**Searching among crystals that contain zinc for a crystal with a chosen maximum zone-centre phonon frequency without LO shift**

Calculations at the PET-OMat-S+D3(BJ) level in UPET 0.3.1 are used here to find, one by one, which of 11 crystals that contain zinc has a maximum zone-centre phonon frequency without LO shift of 233.13 cm⁻¹, within 10.00 cm⁻¹. Earlier calculations already provide mean nearest-neighbour distance for all candidates, summarised in this table.

```json
[
  {"candidate": "Zn2GaAgSe4", "structure": "I-42m", "mean nearest-neighbour distance (Å)": 2.4565},
  {"candidate": "MgZn2Te2Se", "structure": "I-4m2", "mean nearest-neighbour distance (Å)": 2.5855},
  {"candidate": "Zn3TeS2", "structure": "P3m1", "mean nearest-neighbour distance (Å)": 2.3744},
  {"candidate": "Sc2Zn2S5", "structure": "P-3m1", "mean nearest-neighbour distance (Å)": 2.4969},
  {"candidate": "Zn2PBr", "structure": "R3m", "mean nearest-neighbour distance (Å)": 2.3628},
  {"candidate": "Zn2HgTe2Se", "structure": "I-4m2", "mean nearest-neighbour distance (Å)": 2.6002},
  {"candidate": "Zn2CdO3", "structure": "Cmc2_1", "mean nearest-neighbour distance (Å)": 2.0241},
  {"candidate": "ZnPbTe2", "structure": "P3m1", "mean nearest-neighbour distance (Å)": 2.8154},
  {"candidate": "Mg4ZnO5", "structure": "I4/mmm", "mean nearest-neighbour distance (Å)": 2.1040},
  {"candidate": "MgZnO2", "structure": "Pmc2_1", "mean nearest-neighbour distance (Å)": 1.9740},
  {"candidate": "CsZnPS4", "structure": "I-4", "mean nearest-neighbour distance (Å)": 2.2841}
]
```

For crystals that contain zinc, earlier results indicate that maximum zone-centre phonon frequency without LO shift mostly falls where mean nearest-neighbour distance is larger. The search uses this to pick candidates. Starting with Sc2Zn2S5, the calculation gives 377.66 cm⁻¹. Since the result is too high, ZnPbTe2 is chosen next for its larger mean nearest-neighbour distance of 2.8154 Å, and it gives 185.05 cm⁻¹. Since the result is too low, Zn2HgTe2Se is chosen next for its smaller mean nearest-neighbour distance of 2.6002 Å, and it gives 192.32 cm⁻¹. The value lies below the target. A candidate with a smaller mean nearest-neighbour distance is needed. MgZn2Te2Se, at 2.5855 Å, gives 305.59 cm⁻¹. With four runs completed, the search comes to an end without finding the wanted crystal. Both the results and the rule behind the search point to a mean nearest-neighbour distance between 2.5855 Å and 2.6002 Å. Among the candidates not yet computed, none has a value in that interval. The best result remains Zn2HgTe2Se's, with 192.32 cm⁻¹.